### Finding the biaxial strain in the (001) plane that gives Zr2SiGeS2 (P-4m2) a chosen volume per atom

The aim is to find the biaxial strain in the (001) plane that brings the volume per atom of Zr2SiGeS2 (P-4m2) to 17.320 Å³, to within 0.040 Å³. Each run is a calculation with PET-OMat-S in UPET. Calculations are available only at -1.6, -0.8, 0, +0.8 and +1.6 %.

The search begins at 0 %, which gives 17.508 Å³.
So far the value is too high. It is known that stretching a crystal usually gives it more volume, and this points to -1.6 % as the next setting. The calculation there gives 17.152 Å³.
Drawing a straight line through the last two results puts the target near -0.84 %. The run is made at -0.8 %, the nearest available setting, and gives 17.319 Å³.
The target is reached within the tolerance, and the search finishes here.